# Search of crystals of three elements for a given Debye temperature

Which of 10 crystals of three elements has a Debye temperature of 296.5 K, within 10.0 K? The Debye temperature is calculated with MACE-MPA-0 in MACE 0.3.16, one candidate at a time. Values of volume per atom for the candidates, taken from earlier calculations:

```
candidate     structure  volume per atom (Å³)
CoAuSi2          Pmn2_1                 14.07
NiPd7B4              Cm                 12.73
Hf3TiGe4           Cmmm                 19.14
FeCo2Pd2         I4/mmm                 13.21
PtRhSi     half-Heusler                 15.07
PtRhPb4            Cmme                 23.67
HfGeO4             C2/m                 13.07
GaInP2              R3m                 23.88
FeCoB              Ima2                  8.79
SiGe4C5              Cm                 12.08
```

For crystals of three elements, earlier results link a larger volume per atom mostly to a lower Debye temperature. The search uses this to choose candidates. For PtRhPb4, the first candidate, the Debye temperature is 145.4 K. Too low. Next is Hf3TiGe4, whose volume per atom is smaller at 19.14 Å³, giving 277.8 K. To bring the value up, CoAuSi2 with a smaller volume per atom (14.07 Å³) is calculated next: 306.4 K. With the result inside the tolerance of the target, this crystal is the one sought. The search took three runs.